Here I look among 8 crystals that contain phosphorus for one with a minimum optical phonon frequency of 126.3 cm⁻¹ within 3.0 cm⁻¹, calculating each candidate in turn with LDA in VASP.

The table below shows the volume per atom for every candidate, taken from earlier calculations.

| candidate | structure | volume per atom (Å³) |
|---|---|---|
| Al2GaP3 | P3m1 | 19.991 |
| HfRhP | half-Heusler | 16.777 |
| GaInAsP | R3m | 23.456 |
| GaAlP2 | Pmc2_1 | 19.911 |
| GaAlP2 | P-4m2 | 19.915 |
| Ga3AsP2 | P3m1 | 20.419 |
| Ba2PCl | R-3m | 32.595 |
| AlGa2P3 | P3m1 | 19.815 |

Earlier results for crystals that contain phosphorus show that those with a larger volume per atom mostly have a lower minimum optical phonon frequency. I use this to choose the next candidate.

For GaInAsP, my first candidate, I obtain 54.7 cm⁻¹. Too low. I move to a smaller volume per atom and choose HfRhP (16.777 Å³), which gives 218.1 cm⁻¹. I draw a straight line through the last two results. It meets the target at a volume per atom near 20.529 Å³, so I take Ga3AsP2, with 20.419 Å³, and get 61.8 cm⁻¹. A straight line through the last two results puts the target at a volume per atom of about 18.916 Å³. Of the crystals left, AlGa2P3 comes nearest (19.815 Å³), and it gives 74.3 cm⁻¹. After four runs, the results and the rule that guided the search place the wanted crystal at a volume per atom between 16.777 Å³ and 19.815 Å³. None of the candidates I have not yet tried has a volume per atom in that range, so the search ends without a match. The closest result I obtained was that of AlGa2P3, at 74.3 cm⁻¹.